Our target is a minimum optical phonon frequency of 29 cm⁻¹, within 4 cm⁻¹, among 13 crystals of space group Pmn2_1. Candidates are calculated one at a time with PET-MAD-S 1.6+D3(BJ) in UPET 0.3.1. We start from the bulk modulus values of the candidates, which earlier calculations have already provided.

```
candidate   bulk modulus (GPa)
WMoSe3S                     43
NbVO5                      116
Sb2SeSI2                    21
LiAgH2                      43
In4Se3S                     29
NbIr2BiS8                   38
NbIrS                      157
WMoTe2Se2                   40
RuAsP                      152
MoTeSe                      34
IrPS                       193
Sn2BrN                      28
ZrTiPt2Si2                 180
```

We are guided by earlier results for crystals of space group Pmn2_1, in which a higher bulk modulus mostly came with a higher minimum optical phonon frequency. We begin with Sn2BrN, whose minimum optical phonon frequency comes out at 50 cm⁻¹. This is too high, so we turn to a crystal with a lower bulk modulus: Sb2SeSI2, whose bulk modulus is 21 GPa. It gives 27 cm⁻¹. That result lies within the tolerance, which makes this crystal the one sought. The search took two runs in total.